Locating the strain along [001] under uniaxial stress at which MnAlFeSb (P2_1) attains a given transverse strain

Using SevenNet 0.13.0 with SevenNet-0, we determine the strain along [001] under uniaxial stress at which the transverse strain of MnAlFeSb (P2_1) comes to -0.399 %, allowing a tolerance of 0.100 %. Runs are limited to -3, -1.5, +1.5 and +3 %, and no intermediate settings are available.

The first run, at -1.5 %, gives 0.508 %. So far the value is too high. It is known that a crystal that is stretched in one direction usually shrinks across it. The search therefore moves to +3 %, which gives -0.857 %.

A linear estimate from the last two results places the target near +1.5 %. We therefore run at +1.5 %, the closest available setting, and obtain -0.437 %. This lies within the tolerance, and the search is complete after three runs in total.